The task is to find the biaxial strain in the (11-20) plane that gives NiAuPdSn (P3m1) an in-plane stress of 1.173 GPa. The result may differ from the target by 0.100 GPa. Each run uses PBE in SIESTA 5.4.2. Runs can be carried out at -2.4, -1.2, +1.2 and +2.4 % and at no other settings.

At +1.2 %, the first run gives 0.807 GPa.

At this point the value is too low. The relevant fact is that more stretching needs more tensile stress. This points to +2.4 % as the next setting. The run gives 1.109 GPa.

The result lies within the tolerance. The search took two runs in total.